Here's the question. At what thickness of a film with (001) faces does the electron affinity of ZnS (P4_2/mnm) reach 2.94 eV, within 0.02 eV? We answer it with HSE06@PBE calculations in GPAW 26.7.0. Before these runs, the structures had already been relaxed, using r2SCAN. The choices are 3.8, 7.6, 11.4 and 15.2 Å. Those are the only settings we can run.

The first run is at 15.2 Å, and it gives 3.31 eV.
Too high at the extreme setting. So we can drop that end and look only the other way. 7.6 Å is next. The result is 3.22 eV.
Still short of the target. We go further, to 3.8 Å. There it's 2.93 eV.
Close enough to 2.94 eV. We can stop.